Using PBEsol in GPAW, we calculate the lattice parameter a of NiPdPt2Si4 (Pm) at several settings of the pressure, looking for the one that gives 5.419 Å within 0.003 Å. Runs are available at 0, 2, 4 and 8 GPa and at no other settings.

We start at 0 GPa and get 5.438 Å.
Our current value is too high. Because pressure usually shortens the lattice parameters, the next run uses 2 GPa, and the result is 5.420 Å.
That is within the tolerance, and no further runs are needed.